Tuning the uniaxial stress of FeCoNi2 (P4mm) by strain along [001] under uniaxial stress

The question addressed here is at which strain along [001] under uniaxial stress the uniaxial stress of FeCoNi2 (P4mm) comes to 2.7 GPa within 0.3 GPa. Calculations with PBE in VASP 6.6.1 provide the answer. Calculations are available only at the settings -2, -1, +1 and +2 %.

Starting at -2 %, the calculation returns -3.4 GPa. Physical reasoning fixes the next step. The present value is too low, and more stretching needs more tensile stress, so the search continues with +1 %, giving 1.7 GPa.

By a linear estimate through the last two points, the target lies at about +1.6 %. The next run therefore uses +2 % and gives 3.4 GPa. The search ends without a setting that satisfies the tolerance. The results for +1 % and +2 %, adjacent among the available settings, bracket the target of 2.7 GPa without falling within the tolerance of it. The closest result is 3.4 GPa, obtained with +2 %. A straight line between the two results meets the target near +1.6 %.